Calculations with r2SCAN+rVV10 in VASP 6.6.1 are used to find the biaxial strain in the (11-20) plane at which the density of Sc2Ge2Te5 (P-3m1) comes to 5.544 g/cm³, to within 0.009 g/cm³. Calculations are available only at -1, -0.5, 0, +0.5 and +1 %.

A first calculation at 0 % yields 5.633 g/cm³. The value obtained so far is too high. Since stretching a crystal usually lowers its density, the next setting is +1 %, which gives 5.545 g/cm³. The value is thus close enough to the target of 5.544 g/cm³, and the search concludes.